Among 10 crystals that contain yttrium, I searched for one with a band gap within 0.200 eV of 2.279 eV, calculating the candidates one at a time with r2SCAN in VASP.

Earlier calculations give the volume per atom of all candidates, as listed below.

| candidate | structure | volume per atom (Å³) |
|---|---|---|
| YNb2V4Sn6 | C222 | 19.5 |
| Y5Ga3 | P6_3/mcm | 26.4 |
| Y3Sc3FeSbP | Pm | 22.8 |
| LaYSi2O7 | C2 | 13.7 |
| YAs | rock salt | 24.7 |
| YBi2 | Cmcm | 29.8 |
| Y2Si2O7 | Fd-3m | 10.1 |
| YScN2 | C2 | 13.1 |
| Y6ScAlN8 | P2/m | 13.5 |
| YAl5N6 | P2/m | 9.4 |

For crystals that contain yttrium, earlier results indicate that a larger volume per atom mostly goes with a smaller value of band gap, and I chose the candidates with this in mind.

The first candidate is YNb2V4Sn6, and its band gap comes out as 0.000 eV. That is too low, so I turned next to a crystal with a smaller volume per atom: YScN2, whose volume per atom is 13.1 Å³. It gives 0.477 eV. The result lies below the target, so the next candidate was YAl5N6, with a smaller volume per atom of 9.4 Å³. Its result is 2.387 eV. This is the crystal sought, with a value that matches 2.279 eV within the tolerance.